This section looks for the share of Zr replaced by Ta at which the entropy at 298 K of ZrB2 (P6/mmm) comes to 12.7 J/(K·mol of atoms) (to within 0.2 J/(K·mol of atoms)). The calculations use PBEsol in VASP 6.6.1. Calculations can be run only at the following settings: 0, 33.3, 66.7 and 100 %.

Starting at 0 %, we obtain 11.6 J/(K·mol of atoms). With the first run already at an end of the range and its value too low, there was just one direction left to go. Moving that way to 66.7 % gave 14.0 J/(K·mol of atoms).

Drawing a straight line through the last two results, we expect the target at about 31 %. The nearest setting we can use is 33.3 %. It gives 12.8 J/(K·mol of atoms). The value lies inside the tolerance, so the search finishes with three runs.